Using MACE with MACE-MPA-0, we calculate the maximum zone-centre phonon frequency without LO shift of 14 crystals of space group I4/mmm, one at a time, until one reaches 292 cm⁻¹ within 20 cm⁻¹.

For each candidate, the volume per atom is already known from earlier calculations:

| candidate | volume per atom (Å³) |
|---|---|
| BaLaBi | 39.919 |
| HfGa2Co2 | 14.667 |
| TiGe2O6 | 9.287 |
| Cd5Se4O | 21.977 |
| Ce2CoO4 | 13.271 |
| VCo4Si10 | 13.455 |
| Sr2Zr2Ni3O8 | 13.328 |
| NbMo4 | 16.521 |
| Ru2MoSi6 | 13.158 |
| Hf2Ti2VN5 | 10.460 |
| SrLi2Ta2Te7 | 28.306 |
| SrMnIn2 | 26.751 |
| ZrTiGe | 18.472 |
| Zr3HfN4 | 12.092 |

Since earlier results for crystals of space group I4/mmm mostly pair a larger volume per atom with a lower maximum zone-centre phonon frequency without LO shift, we choose candidates accordingly. Starting with ZrTiGe, we obtain a maximum zone-centre phonon frequency without LO shift of 235 cm⁻¹. Since the value falls short, we try NbMo4, whose volume per atom is smaller at 16.521 Å³. It gives 207 cm⁻¹. The result for NbMo4 breaks the rule of thumb, a reminder that the volume per atom is not the only factor. The search continues. Since the value falls short, we try Zr3HfN4, whose volume per atom is smaller at 12.092 Å³. It gives 490 cm⁻¹. A straight line through the last two results puts the target at a volume per atom of about 15.191 Å³. The closest remaining candidate is HfGa2Co2 (14.667 Å³), which gives 292 cm⁻¹. With 292 cm⁻¹, HfGa2Co2 reaches the target of 292 cm⁻¹. The search took four runs.